Among 13 crystals that contain tellurium, we search for a maximum zone-centre phonon frequency without LO shift of 863 cm⁻¹, with a tolerance of 20 cm⁻¹. The maximum zone-centre phonon frequency without LO shift is calculated for one candidate after another, with MACE-MPA-0 in MACE.

For each candidate, the volume per atom is already known from earlier calculations. The table shows these values.

```json
[
  {"candidate": "ScBiTeO2", "structure": "I4mm", "volume per atom (Å³)": 18.57},
  {"candidate": "LiTaTeO6", "structure": "Imma", "volume per atom (Å³)": 15.39},
  {"candidate": "Ba3Zr2Te7", "structure": "I4/mmm", "volume per atom (Å³)": 37.46},
  {"candidate": "Mg3Te2S", "structure": "P-3m1", "volume per atom (Å³)": 23.61},
  {"candidate": "Pb5Te4S", "structure": "R3m", "volume per atom (Å³)": 44.19},
  {"candidate": "Sn5Te2Se3", "structure": "R-3m", "volume per atom (Å³)": 29.56},
  {"candidate": "Mn2TeSe", "structure": "R3m", "volume per atom (Å³)": 29.48},
  {"candidate": "CeTe", "structure": "rock salt", "volume per atom (Å³)": 32.18},
  {"candidate": "Sc2TeO2", "structure": "I4/mmm", "volume per atom (Å³)": 16.32},
  {"candidate": "Cs2K3AgTeO2", "structure": "P-4m2", "volume per atom (Å³)": 35.09},
  {"candidate": "Y2PTe2Se", "structure": "P-3m1", "volume per atom (Å³)": 25.76},
  {"candidate": "CeTeO", "structure": "half-Heusler", "volume per atom (Å³)": 26.26},
  {"candidate": "Zn4Cd2Te3S3", "structure": "Cm", "volume per atom (Å³)": 26.68}
]
```

Earlier results for crystals that contain tellurium show a trend. Those with a larger volume per atom mostly have a lower maximum zone-centre phonon frequency without LO shift. I used this to choose the next candidate.

Our first candidate is ScBiTeO2, with a calculated maximum zone-centre phonon frequency without LO shift of 456 cm⁻¹. This is too low. So we pick a crystal with a smaller volume per atom: LiTaTeO6, with 15.39 Å³. It gives 861 cm⁻¹. The value is close enough to 863 cm⁻¹. This crystal is the answer.